At which pressure does the lattice parameter b of TaMo5N6 (C2/m) come to 2.8662 Å, within 0.0009 Å? I answered this with PBE calculations in SIESTA. Runs can be done at 0, 2, 4 and 6 GPa and at no other setting.

The search began at 0 GPa, with a result of 2.8782 Å. The value so far is too high. Since pressure usually shortens the lattice parameters, I moved to 4 GPa, which gave 2.8660 Å. Since this lies within the tolerance, no further runs were needed. The search took two runs in total. Exactly 2.8662 Å would be reached at about 3.93 GPa, by interpolation between the runs.